## Matching a target density within crystals that contain silicon

Using PET-OMAD-S in UPET 0.3.1, candidates among 15 crystals that contain silicon are calculated one by one until one has a density within 0.30 g/cm³ of 3.01 g/cm³.

Already available for every candidate is its mean atomic mass:

```
candidate   structure  mean atomic mass (u)
WSiO4          I4_1md                    46
PtW2Si3            Cm                   108
ZrTi3Si3Ge         Pm                    49
ZrTiSi2O8        Immm                    27
NbSi4C5          P3m1                    27
Si2Ge3Sn        I-4m2                    65
Hf4Si3Ge         Cmmm                   109
SiPbS4            I-4                    61
LiBe2SiGe      P4/nmm                    25
Si3Ge5Sn2        Imm2                    68
Si2GeSnO8        Immm                    31
Mo2Si5C7          R3m                    30
Sc3Si6N11        P4bm                    23
ZrHf3Si4           Pm                    92
SiSn6C5            Cm                    67
```

Since earlier results for crystals that contain silicon mostly pair a higher mean atomic mass with a higher density, this trend directs the search.

1. Candidate one, Si3Ge5Sn2, has a density of 4.77 g/cm³.
2. That is too high, so a crystal with a lower mean atomic mass comes next: ZrTi3Si3Ge, with a mean atomic mass of 49 u. It gives 5.24 g/cm³.
3. The rule of thumb fails for ZrTi3Si3Ge, whose result moved away from the target. Since mean atomic mass does not settle it alone, the search goes on. To bring the value down, LiBe2SiGe is taken next, since its mean atomic mass is lower (25 u). The result is 3.00 g/cm³.

This is the crystal that was looked for, so the search ends here.